Goal: an elastic constant C13 of 30.3 GPa, within 2.0 GPa, among 14 crystals that contain hydrogen. Candidates are calculated singly with PET-MAD-S 1.6 in UPET. Before the search, the formation energy of each candidate is known from previous calculations, as listed below.

```
candidate          formation energy (eV/atom)
ScHfH4 (R-3m)                           −0.62
Rb4HCl3 (P4/mmm)                        −1.73
ZrHfH4 (R-3m)                           −0.56
GaIn2H9 (P-3m1)                          0.29
CaHgH3 (R3c)                            −0.09
K2SnPbH6 (P4/mmm)                        0.11
BaSrH4 (P4/mmm)                         −0.62
Na2HCl (R-3m)                           −1.15
LiAgH2 (R-3m)                           −0.02
InH2F (P4/mmm)                          −0.73
GaH2F (P4/mmm)                          −0.76
YH2Cl (P6/mmm)                          −1.25
Li4AsH (I4_1/a)                         −0.60
LiGaPdH6 (P-31c)                         0.06
```

For crystals that contain hydrogen, earlier results link formation energy and elastic constant C13: where the formation energy is higher, the elastic constant C13 is mostly higher. This trend guides the choice.

First comes GaIn2H9, whose elastic constant C13 is 40.7 GPa. Too high, so we move to a lower formation energy. For LiAgH2, with −0.02 eV/atom, the result is 31.6 GPa. This crystal is the one sought, and the search ends.